At which pressure does Li2S (antifluorite) attain a volume per atom of 14.2 Å³, within a tolerance of 0.1 Å³? Calculations with r2SCAN+D3(BJ) in GPAW 26.7.0 are used to answer this. Calculations are available only at the following settings: 0, 3, 6 and 12 GPa.

At 0 GPa, the starting point, the calculation returns 15.1 Å³. With the value too high, the relation that pressure lowers the volume per atom determines the side on which to continue. The run at 3 GPa returns 14.2 Å³. The deviation from 14.2 Å³ is within the tolerance. The search is therefore complete after two runs.